At which thickness of a film with (11-20) faces does the band gap of ZnCdO2 (P3m1) come to 0.63 eV, within 0.02 eV? The question is addressed by calculations with LDA, carried out in CP2K 2026.2. Structural relaxation preceded the calculations and was carried out with PBEsol. Because the runs were restricted to 5.1, 6.8, 8.4 and 10.1 Å, intermediate settings are not considered here.

The first run, at 5.1 Å, gives 1.11 eV.
Because the opening run at the extreme end of the range already produced a value above the target, the search could move in one direction only. At 6.8 Å the result was 0.89 eV.
The last step moved in the right direction but not far enough. A run further on, at 8.4 Å, gives 0.72 eV.
Although the last step went the right way, it fell short, so the next run is made further on at 10.1 Å. It yields 0.63 eV.
In total four runs were needed, as this result falls within the tolerance.